The task is to find the share of P replaced by S at which CaCd2P2 (P-3m1) has a lattice parameter a of 4.32 Å, within 0.01 Å. Calculations with r2SCAN, run in VASP 6.6.1, provide the answer. The available runs cover 0, 8.33, 16.67 and 25 % and nothing in between.

The first run, at 25 %, gives 4.38 Å.

An extreme setting was tried first, and the result was too high. The settings on the far side of it do not exist, so the search turns to 8.33 %. This run gives 4.32 Å. The value meets the target of 4.32 Å within the tolerance. The search is complete after two runs.